At what biaxial strain in the (100) plane does the volume per atom of SiGe2SnO8 (C2) reach 15.6 Å³, within 0.1 Å³? Calculations with PBEsol in Quantum ESPRESSO were used to find out. Bear in mind that we can only look at -3, -1.5, 0, +1.5 and +3 %, since those are the settings for which runs can be done here.

The first run, at 0 %, gives 15.2 Å³. The value so far is too low. Since stretching a crystal usually gives it more volume, the next setting to try is +3 %, which gives 16.0 Å³. A straight-line estimate through the last two runs lands at about +1.5 %. Since +1.5 % is the nearest available setting, that was run next, giving 15.6 Å³. That meets the target within the tolerance, which ends the search after three runs.

The table below lists every run described above, in the order in which they were made.

```
strain (%)  volume per atom (Å³)
0                           15.2
3                           16.0
1.5                         15.6
```